Among 11 crystals of space group C2/m, one with a band gap of 3.5 eV within 0.1 eV is sought. HSE06 calculations in VASP 6.6.1 treat one candidate at a time. The crystal structures were relaxed beforehand with PBE. The mean atomic mass is already known for each candidate:

<table>
<tr><th>candidate</th><th>mean atomic mass (u)</th></tr>
<tr><td>Sr2ZrHfO6</td><td>54.09</td></tr>
<tr><td>KCrF3</td><td>29.62</td></tr>
<tr><td>TiZnTl2S4</td><td>81.28</td></tr>
<tr><td>TiPt2SnS8</td><td>67.77</td></tr>
<tr><td>Ge3Sn2Te5</td><td>109.33</td></tr>
<tr><td>ScAlN2</td><td>24.99</td></tr>
<tr><td>Bi4PBrO4</td><td>101.08</td></tr>
<tr><td>HfZnTl2S4</td><td>97.61</td></tr>
<tr><td>ZnSnO3</td><td>46.42</td></tr>
<tr><td>Bi4PIO4</td><td>105.78</td></tr>
<tr><td>Bi4PClO4</td><td>96.63</td></tr>
</table>

Among crystals of space group C2/m, a higher mean atomic mass has mostly gone with a smaller band gap in earlier results. The choice of the next candidate relies on this, within crystals of space group C2/m only.

The search begins with Bi4PBrO4, whose band gap comes out at 1.0 eV.

This is too low, so a crystal with a lower mean atomic mass is next: ZnSnO3, with 46.42 u. It gives 3.2 eV.

Linear estimate: a mean atomic mass of about 38.97 u. The nearest remaining candidate, KCrF3 (29.62 u), gives 3.4 eV.

With this result the crystal meets the target of 3.5 eV, after three runs in all.